# Locating a specified shear modulus among crystals that contain aluminium

Candidates: 9 crystals that contain aluminium. The shear modulus of each is calculated in turn with MACE-MPA-0 in MACE until one reaches 59 GPa within 2 GPa. Known formation energies of the candidates, from earlier calculations, are as follows.

```
candidate   structure  formation energy (eV/atom)
Al2In4PN5        P3m1                      -0.286
AlCu2Ag       Heusler                      -0.064
ScAl3Cu2O8       R-3m                      -2.462
GaAlP2          P-4m2                      -0.530
Al4Ge            R-3m                       0.297
Al3InO6            R3                      -2.753
AlCoRuSn         P4mm                      -0.262
Al6Pt5Ru         C2/m                      -0.939
BaSrAlGa7          Cm                      -0.427
```

Among crystals that contain aluminium, formation energy and shear modulus mostly move in opposite directions in earlier results: a higher formation energy goes with a lower shear modulus. The search uses this.

Starting with Al3InO6, the calculated shear modulus is 109 GPa.

To bring the value down, a crystal with a higher formation energy is taken: Al6Pt5Ru, at -0.939 eV/atom. Its result is 60 GPa.

The target of 59 GPa is met by this crystal, and the search stops here.